Lattice parameter a of InP (zinc blende) versus share of P replaced by As: search for a target value

The lattice parameter a of InP (zinc blende) should reach 6.0335 Å, within 0.0100 Å. The share of P replaced by As needed for this is found by MACE-MPA-0 calculations in MACE. The available settings are limited to 0, 25, 50, 75 and 100 %.

The first run, at 75 %, gives 6.1354 Å.
Too high, and the direction is not yet known. A probe at 50 % gives 6.0794 Å.
A straight line through the last two runs reaches the target at about 30 %. The nearest available setting, 25 %, gives 6.0272 Å.
The result is within tolerance, which ends the search after three runs.